Which biaxial strain in the (0001) plane brings the volume per atom of W2C (P-31m) to a set value

The question is which biaxial strain in the (0001) plane gives W2C (P-31m) a volume per atom of 12.34 Å³, to within 0.01 Å³, and it is answered by r2SCAN calculations in VASP. Here the available settings are -2.25, -1.5, -0.75 and 0 %, and results exist for no others.

The first run, at 0 %, gives 12.52 Å³.

We know that stretching a crystal usually gives it more volume. With the value so far too high, this tells us to continue with -1.5 %, and that run yields 12.34 Å³. This meets the target of 12.34 Å³ within the tolerance, which ends the search.